Which of 9 crystals that contain niobium has a volume per atom of 10.78 Å³, within 0.60 Å³? Candidates were calculated one at a time with PBE in VASP. The table below lists the known mean atomic mass of each candidate.

```
candidate	mean atomic mass (u)
NbN2 (R-3m)	40
NbSiN3 (P6_3/mmc)	33
Hf3NbO2 (P6/mmm)	110
Ba2Nb (antifluorite)	123
NbSnSe4 (P2/c)	88
NbFe2N3 (Amm2)	41
Li3NbP2 (P6/mmm)	29
Hf2NbO2 (C2/m)	96
Nb4Si (Pm-3m)	80
```

The candidates were ordered using earlier results for crystals that contain niobium: in those, a higher mean atomic mass mostly meant a larger volume per atom. First, NbSnSe4 was calculated: 27.11 Å³. The value was above the target. A lower mean atomic mass was needed, and NbSiN3, at 33 u, gave 11.18 Å³. The crystal sought had been found, after two runs.